Take 10 films that contain arsenic. We're looking for an electron affinity of 4.003 eV, to within 0.040 eV. We compute one candidate at a time, with PBE in GPAW.

Earlier calculations gave the band gap for every candidate. The table lists them.

<table>
<tr><th>candidate</th><th>crystal structure</th><th>film</th><th>band gap (eV)</th></tr>
<tr><td>Ga2BAs3(11-20)</td><td>P3m1</td><td>7.7 Å</td><td>0.78</td></tr>
<tr><td>CrCuAsBr(11-20)</td><td>R3m</td><td>7.4 Å</td><td>0.33</td></tr>
<tr><td>YZnAsO(100)</td><td>P4/nmm</td><td>5.9 Å</td><td>0.35</td></tr>
<tr><td>Al2Ga3As5(100)</td><td>Imm2</td><td>4.1 Å</td><td>1.77</td></tr>
<tr><td>Al2GaSb2As(11-20)</td><td>P3m1</td><td>8.6 Å</td><td>0.85</td></tr>
<tr><td>Ga4AsP2N(100)</td><td>–</td><td>8 Å, N at the surface</td><td>1.36</td></tr>
<tr><td>Al3SbAs2(11-20)</td><td>P3m1</td><td>6.3 Å</td><td>0.18</td></tr>
<tr><td>AlInBAs3(11-20)</td><td>P3m1</td><td>5.9 Å</td><td>0.26</td></tr>
<tr><td>Ga4InAs5(100)</td><td>Imm2</td><td>8.3 Å</td><td>1.06</td></tr>
<tr><td>SbAsTe2S(010)</td><td>C2/m</td><td>4.0 Å</td><td>1.39</td></tr>
</table>

Earlier results on films that contain arsenic tell us something. Band gaps and electron affinities mostly move in opposite directions there. A larger band gap points to a smaller electron affinity. That guides the search. Start with Al2Ga3As5(100). It comes out at 3.632 eV. Below target. Next is Ga4AsP2N(100), whose band gap is smaller, at 1.36 eV. We get 3.997 eV. That matches 4.003 eV. This is the one. It took two runs.